**Searching crystals that contain tin for a target band gap**

HSE06 calculations in VASP 6.6.1, one candidate at a time, are used to find which of 10 crystals that contain tin has a band gap of 1.6 eV to within 0.2 eV. Structures were relaxed beforehand with LDA. The table lists the mean atomic mass, known beforehand, for each candidate.

| candidate | structure | mean atomic mass (u) |
|---|---|---|
| Ba3Sn2 | P4_32_12 | 129.9 |
| Sr2RuSnO6 | P4/mmm | 49.1 |
| SnO2 | P4_2/mnm | 50.2 |
| Li2MoSnO6 | R-3 | 32.5 |
| Ba6PtSnO2 | P4/mmm | 117.0 |
| Li8SnO6 | P6_3cm | 18.0 |
| SnO2 | Fd-3m | 50.2 |
| SiGeSn2Te8 | P-42m | 113.2 |
| ZrSnO4 | Cmmm | 45.7 |
| GeSn5N8 | Pm | 55.6 |

In earlier results for crystals that contain tin, mean atomic mass and band gap mostly move in opposite directions: a higher mean atomic mass goes with a smaller band gap. The next candidate is chosen on that basis.

1. The search starts at ZrSnO4, which gives a band gap of 4.1 eV.
2. Above target. Next is SiGeSn2Te8, with a higher mean atomic mass of 113.2 u: 0.0 eV.
3. To bring the value up, GeSn5N8 is chosen for its lower mean atomic mass (55.6 u). Result: 1.7 eV.

This crystal matches the target within the tolerance, which ends the search after three runs.